# Screening of crystals that contain arsenic by minimum direct gap

The aim was to find which of 11 crystals that contain arsenic had a minimum direct gap of 4.5 eV, within 0.1 eV. The minimum direct gap was calculated for one candidate at a time with HSE06 in VASP. The crystal structures had been relaxed with r2SCAN beforehand.

The candidates, with their mean atomic mass as already known:

| candidate | structure | mean atomic mass (u) |
|---|---|---|
| Ga5AsP4 | Imm2 | 54.7 |
| Al2In4As5P | P3m1 | 76.6 |
| Zn2As2O7 | C2/m | 35.7 |
| GaAlAs2 | Pmn2_1 | 61.6 |
| MgInAsSe | R3m | 73.3 |
| Al2Ga3Sb4As | Imm2 | 82.5 |
| Al5B2As7 | R3m | 48.6 |
| Al5Sb3As2 | Imm2 | 65.0 |
| SrCd2As2 | P-3m1 | 92.5 |
| BaMg2AsP | P4mm | 58.4 |
| In5Sb2As3 | C2 | 104.2 |

Previous results for crystals that contain arsenic indicated that the minimum direct gap mostly fell as the mean atomic mass rose, those with a higher mean atomic mass having a smaller minimum direct gap. The search followed this. Al2Ga3Sb4As came first and gave a minimum direct gap of 1.1 eV. Too low, so the search moved to a lower mean atomic mass, choosing Zn2As2O7 at 35.7 u. It gave 4.5 eV. That result was within the tolerance, and the search among the crystals ended with this one.